The aim is to find the biaxial strain in the (0001) plane that brings the density of MgCdSeS (P3m1) to 4.00 g/cm³, with a tolerance of 0.01 g/cm³. Runs were done with PBEsol in GPAW. Only a fixed set of settings can be used for the runs, namely -0.75, 0, +0.75 and +1.5 %.

A first calculation was made at +0.75 %, giving 4.03 g/cm³. The value so far is too high. Since stretching a crystal usually lowers its density, the next run uses +1.5 %, which gives 4.00 g/cm³. The target of 4.00 g/cm³ is thus met within tolerance, and the search stops here.